To find the strain along [001] under uniaxial stress that gives SiGe2 (Pmn2_1) a mean nearest-neighbour distance of 2.3891 Å (within 0.0006 Å), I ran VASP 6.6.1 with LDA at several settings. Keep in mind that the settings are limited to -4.5, -3, -1.5 and 0 %.

First I tried -1.5 %. The result was 2.3843 Å. The value so far is too low. We know that stretching a crystal usually moves its atoms apart. So I tried 0 % next. It gives 2.3891 Å. This lies within the tolerance of the target. The search took two runs.